**Locating a crystal with a given density among crystals of space group P4/mmm**

Here the search runs over 14 crystals of space group P4/mmm, seeking a density of 5.4 g/cm³ within 0.3 g/cm³. We compute one candidate at a time, with PBE in VASP 6.6.1.

We already have the mean atomic mass for all candidates. These values are listed here.

| candidate | mean atomic mass (u) |
|---|---|
| LaHf2AgO6 | 69.98 |
| Sr2GaAgO4 | 52.10 |
| Ba3Ti2RuO9 | 50.19 |
| Mn4FeNi5 | 56.91 |
| Sr2ScVO6 | 36.71 |
| Ba2MnSnO6 | 54.43 |
| ZnGeTe2 | 98.30 |
| LiCuCl2 | 35.35 |
| Ba3ZnP2Se | 88.33 |
| PdIrSi2 | 88.70 |
| Y2VCrO6 | 37.67 |
| AgPtRu4 | 117.87 |
| ZrTaC2 | 74.05 |
| Ba2SrZr3O9 | 52.00 |

In earlier results for crystals of space group P4/mmm, candidates with a higher mean atomic mass have mostly had a higher density, which points the search in a useful direction.

Our first choice is PdIrSi2. Its density is 10.6 g/cm³.

The result lies above the target. We therefore move to LiCuCl2, with a lower mean atomic mass of 35.35 u, and obtain 3.5 g/cm³.

A straight line through the last two results puts the target at a mean atomic mass of about 49.63 u. Of the candidates left, Ba3Ti2RuO9 comes nearest (50.19 u), and it gives 6.4 g/cm³.

The value exceeds the target, so we turn to a crystal with a lower mean atomic mass. For Y2VCrO6, at 37.67 u, the result is 5.6 g/cm³.

The search is therefore over: this crystal meets the requirement.